This example searches 11 crystals that contain lithium for a lattice thermal conductivity at 300 K of 3.0 W/(m K), within 0.4 W/(m K). Using VASP with PBEsol, we calculate the candidates one by one. The following table shows the transverse speed of sound of the candidates, as found in earlier calculations.

```
candidate      structure  transverse speed of sound (km/s)
Li2S        antifluorite                              4.47
RbLiSe            P4/nmm                              1.98
Li6SeS2           I4/mmm                              3.80
NaLi2As          Heusler                              3.07
LiNbO3               R3c                              3.79
Li2ZrN2            P-3m1                              5.20
Li2HfN2            P-3m1                              4.10
Li2Zn2AsP          P-4m2                              3.37
NaLi2LaSb2         P-3m1                              2.61
Li8Se3S            Pm-3m                              3.27
LiAlGeO4             I-4                              3.22
```

Earlier results for crystals that contain lithium show that those with a higher transverse speed of sound mostly have a higher lattice thermal conductivity at 300 K, and this guides the choice of candidates.

We begin with Li8Se3S. Its lattice thermal conductivity at 300 K comes out as 7.3 W/(m K). This is too high, so a crystal with a lower transverse speed of sound comes next: NaLi2LaSb2, with 2.61 km/s. It gives 3.9 W/(m K). This is above the target. A lower transverse speed of sound should help. RbLiSe has a transverse speed of sound of 1.98 km/s, and its result is 2.0 W/(m K). After three runs, it is worth taking stock. The rule behind the search, together with the values computed so far, places the wanted transverse speed of sound between 1.98 km/s and 2.61 km/s. None of the candidates left to try has a value in that interval, so the search stops at this point. Of the crystals computed, NaLi2LaSb2 came closest, at 3.9 W/(m K).